**A target Young's modulus among crystals with the rock-salt structure**

Problem: which of 13 crystals with the rock-salt structure has a Young's modulus of 91.53 GPa, within 7.00 GPa? The Young's modulus is calculated with PBE+D3 in CP2K, one candidate at a time. Earlier calculations give the volume per atom for each candidate, as listed below.

| candidate | volume per atom (Å³) |
|---|---|
| AgCl | 21.306 |
| GaN | 9.660 |
| BaO | 21.537 |
| CdS | 20.357 |
| LiCl | 16.521 |
| CdO | 13.579 |
| CdSe | 23.024 |
| RbCl | 38.389 |
| SrO | 17.247 |
| NaCl | 22.923 |
| AgI | 28.575 |
| CaO | 13.819 |
| LaAs | 29.131 |

Earlier results for crystals with the rock-salt structure show that those with a larger volume per atom mostly have a lower Young's modulus. This guides the choice of the next candidate.

For AgI, the first candidate, the calculated Young's modulus is 32.86 GPa.

The last result is too low, so the next candidate has a smaller volume per atom: CdSe, with 23.024 Å³. It gives 86.73 GPa.

The result is within the tolerance, so this is the crystal that was looked for.